At which share of Zn replaced by Mg does the electronic permittivity of ZnSe (zinc blende) come to 4.67, within 0.10? Calculations with PBEsol in VASP answer the question. A run is possible at 25, 50, 75 and 100 %, and at no setting in between or beyond.

The search begins at 50 %, which gives 5.93. Too high, but one run leaves the direction unknown. We therefore run at 100 %, which yields 4.73. The result is close enough to the target, and no further run is needed.